# ScPb2SbO6 (P4/mmm): steering its minimum direct gap with the pressure

Which pressure brings the minimum direct gap of ScPb2SbO6 (P4/mmm) to 2.224 eV, give or take 0.004 eV? Runs with PBE in the unnamed code settle it. The available runs cover 0, 2, 4, 6 and 8 GPa and nothing in between.

The search opens at 4 GPa, where the result is 2.247 eV. That is too high, and a single run does not show which way to go, so a second run follows at 8 GPa. It gives 2.280 eV. The last two results, joined by a straight line, suggest about 1.2 GPa. At 2 GPa, the nearest setting on offer, the value is 2.225 eV. The value meets the target of 2.224 eV within the tolerance. The search is complete after three runs.